A crystal of required elastic constant C44, sought among elemental crystals

Which of 11 elemental crystals has an elastic constant C44 of 129.87 GPa, within 5.00 GPa? The elastic constant C44 is calculated for one candidate at a time with PW91 in SIESTA.

The mean nearest-neighbour distance of each candidate is known from earlier calculations and is listed below.

\begin{tabular}{lr}
\hline
candidate & mean nearest-neighbour distance (Å) \\
\hline
Mn (bcc) & 2.423 \\
Ti (fcc) & 2.908 \\
Ag (fcc) & 2.946 \\
Ir (fcc) & 2.741 \\
In (bcc) & 3.323 \\
Zr (P6/mmm) & 2.988 \\
Ti (P6/mmm) & 2.707 \\
Au (bcc) & 2.872 \\
Ag (bcc) & 2.862 \\
Li (bcc) & 2.957 \\
Nb (bcc) & 2.867 \\
\hline
\end{tabular}

The choice is guided by earlier results for elemental crystals, in which a larger mean nearest-neighbour distance is mostly accompanied by a lower elastic constant C44. For Au, the first candidate, the elastic constant C44 comes out at 78.64 GPa. The result falls short of the target. The next candidate is therefore Ti (P6/mmm), whose mean nearest-neighbour distance is smaller at 2.707 Å, and it yields 53.88 GPa. With Ti (P6/mmm), the search moves away from the target despite the rule of thumb, indicating that more than the mean nearest-neighbour distance matters. With the result below the target, Mn follows, having a mean nearest-neighbour distance of 2.423 Å, which is smaller. Its result is 130.25 GPa. The result falls within the tolerance of the target, so this is the crystal being sought.